Which biaxial strain in the (001) plane brings the density of FeNiB2 (Pmn2_1) to 7.26 g/cm³, give or take 0.01 g/cm³? Runs with PBEsol in VASP settle it. The available runs cover -1, 0, +1 and +2 % and nothing in between.

The search opens at 0 %, where the result is 7.35 g/cm³. The value so far is too high. Since stretching a crystal usually lowers its density, the next setting to try is +2 %, which gives 7.18 g/cm³. Drawing a straight line through the last two points puts the target near +1.1 %. The closest setting we can use is +1 %, and it yields 7.26 g/cm³. At +1 %, with 7.26 g/cm³, the target of 7.26 g/cm³ is met. The search took three runs.